# Which of the crystals that contain magnesium has the wanted band gap

Goal: a band gap of 2.07 eV, within 0.20 eV, among 12 crystals that contain magnesium. The band gap comes from PBEsol calculations in CP2K, one candidate at a time. Earlier calculations already give the volume per atom for every candidate. These values are collected in the following table.

```
candidate              volume per atom (Å³)
MgZn3F8 (Immm)                       11.549
YMgGaO4 (I4mm)                       11.541
MgPtSb (half-Heusler)                21.213
K2BaMgP2O8 (P-3m1)                   13.406
BaMgSn2O6 (P4/mmm)                   13.893
MgZn4SeS4 (R3m)                      20.731
MgZn3S4 (P3m1)                       20.248
MgZnCd2Se2S2 (Fmm2)                  24.883
MgRh2O4 (spinel)                     11.284
BaMg2 (P6_3/mmc)                     32.625
Mg2GeSnP4 (I-4)                      24.043
MgAs2O6 (C2/m)                       12.591
```

The choice is guided by earlier results for crystals that contain magnesium. In these, crystals with a larger volume per atom mostly have a smaller band gap. First candidate: MgZnCd2Se2S2, with a band gap of 1.10 eV. The result is below the target. I turn to a crystal with a smaller volume per atom, MgZn3S4 (20.248 Å³), which gives 2.09 eV. The search is complete after two runs, since this crystal is the one that was looked for.